At what pressure does the volume per atom of SiGeO4 (P-3m1) come to 18.38 Å³, within 0.04 Å³? This is settled by calculations with CP2K 2026.2 using PBE. Only the settings 0, 2, 4 and 6 GPa are accessible to the calculations, which restricts the comparison to these points.

Starting at 4 GPa, one obtains 18.67 Å³.

The result so far was too high, and since pressure lowers the volume per atom, the next run used 6 GPa, which gave 18.40 Å³.

As this result falls within the tolerance around the target of 18.38 Å³, the search stopped at this point.